The question here is which of 15 crystals that contain nitrogen has a reflectance at 589 nm of 34 %, within 2 %. We calculate the reflectance at 589 nm for one candidate at a time, using PBEsol in VASP 6.6.1.

We start from results that are already available. Earlier calculations give the following values of band gap for the candidates.

<table>
<tr><th>candidate</th><th>band gap (eV)</th></tr>
<tr><td>ZnCdC2N4 (P-3m1)</td><td>2.1</td></tr>
<tr><td>Sc3GaN4 (P-43m)</td><td>1.9</td></tr>
<tr><td>Mg3BN3 (P4/mmm)</td><td>0.1</td></tr>
<tr><td>ZrHf2N2 (R3m)</td><td>0.0</td></tr>
<tr><td>CuAsN2 (P1)</td><td>0.0</td></tr>
<tr><td>CuAsN2 (I-42d)</td><td>0.0</td></tr>
<tr><td>Zr2TiMoN2 (Amm2)</td><td>0.0</td></tr>
<tr><td>SiN2 (Pa-3)</td><td>5.1</td></tr>
<tr><td>Y3AlN (Pm-3m)</td><td>0.0</td></tr>
<tr><td>GaN (zinc blende)</td><td>1.7</td></tr>
<tr><td>CuCSN (P6_3mc)</td><td>1.9</td></tr>
<tr><td>Al6As5N (P31m)</td><td>0.7</td></tr>
<tr><td>ZnCdC2N4 (R-3m)</td><td>2.1</td></tr>
<tr><td>ZnCN2 (R-3m)</td><td>2.0</td></tr>
<tr><td>CsCd4AsN2 (P4/mmm)</td><td>0.0</td></tr>
</table>

In crystals that contain nitrogen, as earlier results show, the reflectance at 589 nm mostly decreases as the band gap becomes larger. This served as our guide in the search.

1. First we calculate CuCSN and obtain 20 %.
2. Since the value is too low, the next choice is Al6As5N, with a smaller band gap of 0.7 eV. Its result is 34 %.

That is within tolerance: Al6As5N gives 34 %, against a target of 34 %.